What biaxial strain in the (001) plane gives SiO2 (P1) the band gap we are after

To find the biaxial strain in the (001) plane at which SiO2 (P1) has a band gap of 7.356 eV (within 0.005 eV), I did a series of HSE06@PBE runs with GPAW. For the geometries, I used structures that had been relaxed with PBEsol beforehand. I should mention that I'm limited to -0.75, 0, +0.75 and +1.5 %, and runs at any other setting aren't possible.

To begin with I did a run at 0 % and got 7.402 eV. Too high, then, though from one point there's no telling which way to go. I therefore did a second run at +0.75 %, which came out at 7.364 eV. Still short of the target, though heading the right way, so I pushed on to +1.5 % and got 7.340 eV. None of the available settings gets within the tolerance. The target of 7.356 eV sits between the results for +0.75 % and +1.5 %, adjacent settings, and the better of them is +0.75 % with 7.364 eV. A linear interpolation suggests the target would be reached at about +1.00 %.